The question is at which biaxial strain in the (0001) plane the volume per atom of Ge3N4 (P6_3/m) comes to 12.42 Å³, within 0.03 Å³. It was answered by calculations with r2SCAN+D3(BJ) using the unnamed plane-wave code. No settings other than -1, 0, +1 and +2 % can be used in the calculations.

A first run was made at 0 % and gave 12.24 Å³.

Because stretching a crystal usually gives it more volume, a value that is too low indicates on which side the next setting should lie. Accordingly, +2 % was tried, with a result of 12.63 Å³.

A linear estimate from the last two runs places the target near +0.9 %. The run was made at +1 %, the closest setting available, and gave 12.43 Å³.

The value agrees with the target of 12.42 Å³ within the tolerance, and the search was therefore stopped after three runs.